## Which of the crystals of two elements reaches a target elastic constant C12

Calculations with r2SCAN+D3(BJ), run in VASP 6.6.1, are made one candidate at a time to find which of 13 crystals of two elements reaches an elastic constant C12 of 12 GPa, within 2 GPa.

Earlier calculations give the volume per atom for every candidate, as shown in the table.

```
candidate             volume per atom (Å³)
PdSe2 (CdI2 type)                    19.78
Bi2O3 (Fd-3m)                        17.49
TiS2 (CdI2 type)                     19.01
WSe2 (R3m)                           20.58
MoSe2 (P6_3/mmc)                     20.46
AlSb (Pa-3)                          26.59
GeS2 (P4_2/nmc)                      22.21
GaN (wurtzite)                       11.34
MgBr2 (CdI2 type)                    26.31
Mg2Si (antifluorite)                 20.72
BiSb7 (R3m)                          31.41
SiS2 (CdI2 type)                     18.05
CaO (rock salt)                      13.72
```

The choice here is guided by earlier results for crystals of two elements: a larger volume per atom mostly comes with a lower elastic constant C12. For TiS2, the first candidate, the calculated elastic constant C12 is 32 GPa. Since the value is too high, we turn to GeS2, with a larger volume per atom of 22.21 Å³. The result is −1 GPa. A linear estimate from the last two results places the target near a volume per atom of 20.95 Å³. The closest remaining candidate is Mg2Si (20.72 Å³), which yields 26 GPa. The search ends here without a match. From the results so far and the rule that guided the search, the wanted crystal should have a volume per atom between 20.72 Å³ and 22.21 Å³, but none of the untried candidates falls in that range. The closest result came from GeS2, at −1 GPa.